The target is a bulk modulus of 42.7 GPa, within 6.0 GPa. There are 15 crystals that contain copper to choose from. Candidates are calculated one by one, using PBEsol in SIESTA 5.4.2. Each candidate's volume per atom comes from an earlier calculation. The table gathers these values.

| candidate | structure | volume per atom (Å³) |
|---|---|---|
| Cu3Pt | Cu3Au type | 12.307 |
| Cu3IO | Pm-3m | 14.570 |
| CaCuSe2 | P4/mmm | 22.610 |
| CaCuSi | P-62m | 17.811 |
| Al3Cu | Cmmm | 14.720 |
| Al3Cu | Cu3Au type | 14.631 |
| PdCu3N | Pm-3m | 11.214 |
| Mg2CdCu | Heusler | 17.645 |
| CuTe | zinc blende | 25.146 |
| CuCl | wurtzite | 19.006 |
| TiAlCu2 | Heusler | 13.217 |
| Mg2GaCuSe4 | I-42m | 24.368 |
| InCuTe2 | P3m1 | 30.190 |
| HfInCu2 | Heusler | 15.720 |
| CuO | wurtzite | 11.043 |

Earlier results for crystals that contain copper show a trend. Those with a larger volume per atom mostly have a lower bulk modulus. This guides the choice.

First comes HfInCu2. Its result is 143.6 GPa. Too high. The next candidate needs a larger volume per atom. That is CuTe, at 25.146 Å³. Its result is 67.9 GPa. Use a straight line through the two latest results. It suggests a volume per atom of about 28.284 Å³. The nearest candidate left is InCuTe2, at 30.190 Å³. It gives 46.3 GPa. This is the crystal we were looking for.